This section finds the strain along [110] under uniaxial stress at which the uniaxial stress of InP (zinc blende) comes to -1.198 GPa, within 0.200 GPa, using calculations with PET-MAD-S 1.6 in UPET. Calculations are available only at -2.4, -1.2, +1.2 and +2.4 %.

At -2.4 %, the first calculation gives -2.126 GPa. The value found up to this point is too low. More stretching needs more tensile stress, so the search moves to +1.2 %, where the result is 0.867 GPa. A linear estimate from the two latest runs gives about -1.3 %. Running at -1.2 %, the closest available setting, yields -1.084 GPa. The target is reached within the tolerance, and the search finishes here.